The question here is at which biaxial strain in the (0001) plane the volume per atom of CdH2O2 (P-3m1) reaches 10.10 Å³, within 0.01 Å³, and we answer it with MACE-MPA-0+D3(BJ) calculations in MACE. We're limited here, because the only settings available for a run are -1, -0.5, 0, +0.5 and +1 %.

First we try −0.5 %. That gives 10.05 Å³. What we have so far is too low. Physics helps here: stretching a crystal usually gives it more volume. Following that, the next setting is +0.5 %, and it gives 10.16 Å³. A straight line through the last two runs reaches the target at about −0.05 %. The nearest setting we can use is 0 %, and it gives 10.10 Å³. That is within the tolerance of the target, so the search stops here.

If you want the whole sequence at a glance, every run so far is in the table below, in the order it was made.

| strain (%) | volume per atom (Å³) |
|---|---|
| −0.5 | 10.05 |
| 0.5 | 10.16 |
| 0 | 10.10 |